# Band gap across crystals with the zinc-blende structure

Which of 11 crystals with the zinc-blende structure gives a band gap of 0.63 eV? We accept results within 0.08 eV. Calculations use PBE+U in VASP, one candidate at a time.

The mean atomic mass is already known for every candidate. It is listed below.

```
candidate,mean atomic mass (u)
PbSe,143.1
CuI,95.2
CuCl,49.5
ZnSe,72.2
HgSe,139.8
CdSe,95.7
CdS,72.2
CuBr,71.7
ZnS,48.7
MgSe,51.6
ZnTe,96.5
```

In earlier results for crystals with the zinc-blende structure, candidates whose mean atomic mass is higher mostly have a band gap that is smaller. We rely on this when choosing. We start with CdS. The result is 1.04 eV. The result is above the target. The next candidate should have a higher mean atomic mass. We take CuI, whose mean atomic mass is 95.2 u, and get 2.12 eV. With CuI, the value moved away from the target. This shows that the mean atomic mass is only a rough guide. Since the value is too high, we look for a higher mean atomic mass. PbSe has 143.1 u. It gives 0.66 eV. This crystal meets the target of 0.63 eV within the tolerance. We stop here, after three runs.